Which of 10 crystals that contain sulfur has an electronic permittivity of 5.04, within 0.04? To find out, I calculated the electronic permittivity of the candidates one at a time with HLE16 in VASP. All structures had first been relaxed with r2SCAN, and the calculations were made on those.

For each candidate, the band gap has been calculated previously and is given in the following table.

```
candidate	structure	band gap (eV)
Mg2GaAuS4	I-42m	2.654
BeS	zinc blende	4.622
LiGaSeS	I2_12_12_1	3.384
Mg3ZnS4	P-43m	4.469
MgS	NiAs type	4.263
Ba2HfS4	I4/mmm	1.113
Mg3SeS2	Cmcm	3.770
Zn3CdSeS3	P3m1	2.789
Zn3HgSeS3	P3m1	2.072
Mg6Se5S	P-62m	3.095
```

The search was guided by a trend seen in earlier results for crystals that contain sulfur, namely that a larger band gap mostly comes with a lower electronic permittivity. The search began with Mg3ZnS4, which gave 3.50. This value is too low. A smaller band gap was called for, so I chose Zn3HgSeS3, at 2.072 eV, which gave 5.06. This crystal is therefore the one sought, found after two runs.